Pressure and the effective hole mass of Ba2MgB6O12 (R-3)

This search determines the pressure that brings the effective hole mass of Ba2MgB6O12 (R-3) to 2.734 mₑ (tolerance 0.020 mₑ). Each run is a PBE calculation in VASP. Runs are available only at 0, 1.5, 3 and 4.5 GPa.

The first run, at 0 GPa, gives 3.106 mₑ.

The first result, obtained at the outermost setting, exceeds the target. All remaining settings therefore lie in one direction, and the next run, with 3 GPa, gives 2.734 mₑ. The result matches the target of 2.734 mₑ within the tolerance, so the search stops after two runs.